At what shear strain between [110] and [001] does the band gap of SrTiO3 (cubic perovskite) come to 1.708 eV (within 0.005 eV)? To find out, we ran LDA calculations in SIESTA. Runs can only be done at the following settings: 0, +1.12, +2.25 and +3.38 %.

Starting at +1.12 %, we get 1.772 eV.
The value is too high, but one run does not show the direction. We try +2.25 % next and get 1.739 eV.
From a straight line through the last two points, the target should be at roughly +3.3 %. At +3.38 %, the nearest setting, we get 1.705 eV.
This is close enough to the target of 1.708 eV, which ends the search after three runs.